# Finding the pressure that gives HgS (P3_221) a chosen mean nearest-neighbour distance

The goal is a mean nearest-neighbour distance of 2.4250 Å for HgS (P3_221), with a tolerance of 0.0006 Å. We vary the pressure and calculate each case with rev-vdW-DF2 in VASP 6.6.1. Only a fixed set of settings can be run: 0, 0.5, 1, 1.5 and 2 GPa.

Our first run is at 1.5 GPa. It yields 2.4312 Å.

The result is too high, but one point alone does not show the direction. A second run at 0.5 GPa gives 2.4249 Å.

This meets the target of 2.4250 Å within the tolerance. The search took two runs.

For exactly 2.4250 Å, interpolation between the runs suggests a setting of about 0.516 GPa.